## Screening crystals of space group P-43m that contain tellurium by Grüneisen parameter

We calculate the Grüneisen parameter of 8 crystals of space group P-43m that contain tellurium one after the other with PBEsol in VASP, until a value lies within 0.020 of 0.378. The table below lists the shear modulus of every candidate, taken from earlier calculations.

```
candidate,shear modulus (GPa)
Zn3CdTe4,21
Zn4TeSe3,28
Zn4Te3O,18
Zn3BeTe4,27
Mg3ZnTe4,14
Mg3CdTe4,12
Zn4Te3S,26
Zn4Te3Se,25
```

Within crystals of space group P-43m that contain tellurium, earlier results link a higher shear modulus to a larger Grüneisen parameter in most cases. Candidates are chosen with this in mind.

1. The first candidate is Zn3CdTe4, with a Grüneisen parameter of 0.789.
2. That is too high, so a crystal with a lower shear modulus comes next: Mg3CdTe4, with a shear modulus of 12 GPa. It gives 0.381.

This value matches the target of 0.378 within the tolerance, so the search ends with this crystal.